I look for the biaxial strain in the (010) plane at which the volume per atom of GaIn4P5 (Cm) comes to 25.4 Å³, within 0.1 Å³, using PET-OMat-S+D3(BJ) in UPET. The available settings are -3, -1.5, 0, +1.5 and +3 %, and I have no runs between them.

Starting at 0 %, I get 24.4 Å³.
The last result was too low. Since stretching a crystal usually gives it more volume, the target lies toward +3 %, and that run gave 25.4 Å³.
It meets the target of 25.4 Å³ within the tolerance, so I made no further runs.